The lattice parameter c of SrSnO3 (I4/mcm) depends on the pressure. Using PET-OMat-S in UPET, we search for the setting that brings it to 8.303 Å, within 0.004 Å. Only the settings 0, 1.5, 3 and 6 GPa can be used in the calculations.

Starting at 0 GPa, the value comes out as 8.340 Å. Because the current value is too high and pressure usually shortens the lattice parameters, the setting is moved accordingly. The run at 1.5 GPa gives 8.317 Å.

The last two runs suggest, by a linear estimate, a setting of about 2.4 GPa. The closest one available is 3 GPa, and it yields 8.295 Å. The results for the neighbouring settings 1.5 GPa and 3 GPa enclose the target of 8.303 Å, but both miss the tolerance. Of the two, 3 GPa is closer, at 8.295 Å. A linear fit between them suggests that the target would be met at about 2.5 GPa.